The question is which of 11 crystals that contain aluminium reaches a maximum zone-centre phonon frequency without LO shift of 284.0 cm⁻¹, within 20.0 cm⁻¹. We answer it by calculating one candidate after the other with GFN1-xTB in tblite 0.8.0.

Before any calculation, we already know the mean atomic mass of each candidate, as listed below.

```
candidate   structure  mean atomic mass (u)
AlIr7           Fm-3m                171.57
Al4Ga2As5P         Cm                 54.41
AlB3P2N2        P-6m2                 18.67
Al2GaAsP2        Imm2                 43.43
AlB5P3N3         Amm2                 18.00
GaAlAs2           R3m                 61.64
Al5SbP4          Imm2                 38.06
AlIn2P3          P3m1                 58.26
AlB5As3N3          Cm                 28.98
AlIn2P3         I-4m2                 58.26
AlB3As2P2        Pmm2                 33.90
```

Among crystals that contain aluminium, a higher mean atomic mass has mostly gone together with a lower maximum zone-centre phonon frequency without LO shift in earlier results, and this guides our choice. We begin with Al5SbP4, for which the calculation gives 431.0 cm⁻¹. Too high, then, and so the next candidate should have a higher mean atomic mass. We take Al4Ga2As5P (54.41 u) and find 398.9 cm⁻¹. The result is above the target. We therefore try GaAlAs2, with a higher mean atomic mass of 61.64 u, and obtain 322.6 cm⁻¹. The value lies above the target. Moving to a higher mean atomic mass, we calculate AlIr7, whose mean atomic mass is 171.57 u, and get 270.6 cm⁻¹. This value is within the tolerance, so this crystal is the one we wanted.